## Choice of a crystal among crystals of space group Cmcm by minimum optical phonon frequency

Of 10 crystals of space group Cmcm, one is sought whose minimum optical phonon frequency comes to 210 cm⁻¹, within 7 cm⁻¹. Each candidate is calculated in turn with PBEsol in the unnamed code.

The bulk modulus of each candidate is known from earlier calculations and is listed below.

| candidate | bulk modulus (GPa) |
|---|---|
| NiB | 284.2 |
| KAg2I3 | 13.7 |
| CaSeO4 | 58.1 |
| ScZnCu | 102.0 |
| Si | 81.6 |
| ThRbCuS3 | 34.5 |
| CsAg2I3 | 11.4 |
| V3Mo | 217.7 |
| RbAg2I3 | 12.8 |
| SrBiIO2 | 41.4 |

Earlier results for crystals of space group Cmcm show that those with a higher bulk modulus mostly have a higher minimum optical phonon frequency. This guides the choice among the candidates.

1. The first candidate is Si, with a minimum optical phonon frequency of 55 cm⁻¹.
2. The result is too low. A crystal with a higher bulk modulus follows, NiB at 284.2 GPa, and gives 208 cm⁻¹.

This is the crystal that was looked for, and the search stops here.